This record addresses the following question: which of 9 crystals of space group R-3m that contain tungsten has a density of states near the Fermi level of 0.584 states/eV per atom, within 0.040 states/eV per atom? The density of states near the Fermi level is calculated for one candidate at a time with r2SCAN in VASP.

Each candidate's mean nearest-neighbour distance has already been calculated. The values are given in the table below.

```
candidate  mean nearest-neighbour distance (Å)
Ti3W                                    2.7664
AlW2C                                   2.3112
TaW                                     2.8331
Hf4WC5                                  2.2727
TiW                                     2.8483
TaW6Mo                                  2.7525
TiAl3Co3W                               2.6153
FeW3                                    2.6661
ZrWN2                                   2.2132
```

Earlier results for crystals of space group R-3m that contain tungsten show that those with a larger mean nearest-neighbour distance mostly have a higher density of states near the Fermi level. This guides the choice of the next candidate.

For TiAl3Co3W, the first crystal calculated, the density of states near the Fermi level is 0.658 states/eV per atom. The value is above the target. Next comes a crystal with a smaller mean nearest-neighbour distance: AlW2C, at 2.3112 Å. Its result is 0.612 states/eV per atom. This crystal is the one that was sought, and the search ends here.